We look for an electronic permittivity of 5.33, within 0.10, among 12 crystals of two elements. The candidates are calculated one after the other with PBEsol, run in VASP 6.6.1.

Earlier calculations provide a useful starting point. The table lists the band gap of every candidate.

```json
[
  {"candidate": "KBr (rock salt)", "band gap (eV)": 4.3},
  {"candidate": "NaN3 (R-3m)", "band gap (eV)": 4.0},
  {"candidate": "MgS (rock salt)", "band gap (eV)": 2.7},
  {"candidate": "SiO2 (Fddd)", "band gap (eV)": 5.6},
  {"candidate": "TiO2 (P6_222)", "band gap (eV)": 3.4},
  {"candidate": "P3N5 (Imm2)", "band gap (eV)": 2.5},
  {"candidate": "ThO2 (Pnma)", "band gap (eV)": 3.4},
  {"candidate": "Ge3N4 (I-43d)", "band gap (eV)": 1.9},
  {"candidate": "MgO2 (Pa-3)", "band gap (eV)": 3.9},
  {"candidate": "TlCl (CsCl type)", "band gap (eV)": 1.8},
  {"candidate": "HfO2 (fluorite)", "band gap (eV)": 3.7},
  {"candidate": "SrCl2 (Pnnm)", "band gap (eV)": 5.3}
]
```

For crystals of two elements, earlier results suggest a pattern. Where the band gap is larger, the electronic permittivity is mostly lower. We let this guide the search.

1. First in line is TlCl. The calculated electronic permittivity is 5.87.
2. Too high. To bring the value down, we move to a larger band gap. The next candidate is Ge3N4 with 1.9 eV, and it gives 5.75.
3. That is too high, so next we pick a crystal with a larger band gap: MgS, at 2.7 eV. It gives 5.48.
4. We are above the target, so the next crystal should have a larger band gap. ThO2 fits, with 3.4 eV, and gives 5.47.
5. The value is above the target. We therefore choose HfO2, which has a larger band gap of 3.7 eV, and obtain 5.31.

That value is near enough to the target, and we stop here with this crystal.